A target maximum zone-centre phonon frequency without LO shift among crystals of space group Pmm2 that contain arsenic

We search 11 crystals of space group Pmm2 that contain arsenic for a maximum zone-centre phonon frequency without LO shift of 312.45 cm⁻¹, within 5.00 cm⁻¹, calculating one candidate after another with PET-OMat-S as implemented in UPET.

Each candidate's bulk modulus has been calculated before, and the values are gathered here.

\begin{tabular}{lr}
\hline
candidate & bulk modulus (GPa) \\
\hline
In2B2SbAs2P & 72.01 \\
AlInBiAs & 43.31 \\
GaAuAsP & 68.06 \\
AlInSbAs & 48.98 \\
CaMgAsI & 22.81 \\
Cu3AsP & 85.62 \\
In2Au2SbAs2P & 48.80 \\
In8Sb3As5 & 42.96 \\
GaInAsN & 79.38 \\
Na4Co4As3P & 40.51 \\
Ga4SbAs2P & 57.36 \\
\hline
\end{tabular}

For crystals of space group Pmm2 that contain arsenic, a higher bulk modulus has mostly gone along with a higher maximum zone-centre phonon frequency without LO shift in earlier results. That trend guides which candidate to try.

First up is GaInAsN, which gives 423.97 cm⁻¹. Since the result is above the target, the next candidate should have a lower bulk modulus. We pick Ga4SbAs2P (57.36 GPa), which gives 331.76 cm⁻¹. A linear estimate from the last two results points to a bulk modulus near 52.75 GPa. The nearest remaining candidate is AlInSbAs, at 48.98 GPa, which yields 312.51 cm⁻¹. That makes it the crystal the search was after, and it ends after three runs.